# Selecting from crystals of space group P-3m1 by elastic constant C44

Which of 13 crystals of space group P-3m1 reaches an elastic constant C44 of 71.0 GPa, within 6.0 GPa? Each candidate is calculated in turn with PET-OMat-S in UPET.

Earlier calculations give the formation energy of each candidate, as listed in the table below.

| candidate | formation energy (eV/atom) |
|---|---|
| Mg3P2 | −0.648 |
| NiPtSn2 | −0.436 |
| In4NiCu7 | 0.038 |
| Ni6Cu2PdSn3 | −0.169 |
| MnFeTe2 | −0.026 |
| ZrHf2CN2 | −1.583 |
| Mn3CdTe4 | −0.144 |
| TiCrSe2 | −0.683 |
| HfTi2N3 | −1.774 |
| NiWP2 | −0.394 |
| Ru2W | 0.235 |
| MnFe2 | 0.063 |
| Ti2TaC2N | −1.136 |

Since earlier results for crystals of space group P-3m1 mostly pair a higher formation energy with a lower elastic constant C44, the search is steered accordingly. The calculation for HfTi2N3, taken first, yields 168.6 GPa. Since the result is too high, Mg3P2 is taken next, with its higher formation energy of −0.648 eV/atom. It gives 28.8 GPa. A straight line through the last two results puts the target at a formation energy of about −0.988 eV/atom. Of the crystals left, Ti2TaC2N comes nearest, at −1.136 eV/atom, and gives 180.8 GPa. A straight line through the two latest results suggests a formation energy near −0.783 eV/atom. The remaining crystal closest to it is TiCrSe2 (−0.683 eV/atom), with a result of 69.2 GPa. This crystal matches the target, and the search ends here.